Share of Bi replaced by Sb as a control on the maximum atomic spin moment of VAlBi (P3_112)

Calculations with PBE in FLEUR are used to determine the share of Bi replaced by Sb at which VAlBi (P3_112) has a maximum atomic spin moment of 0.535 μB, to within 0.010 μB. No settings other than 0, 33.3, 66.7 and 100 % were considered in the runs.

Starting at 100 %, the result is 0.430 μB. A value that is too low at the very end of the range leaves only one direction open. The search accordingly moves to 66.7 %, where the result is 0.529 μB. This meets the target of 0.535 μB within the tolerance, which concludes the search after two runs.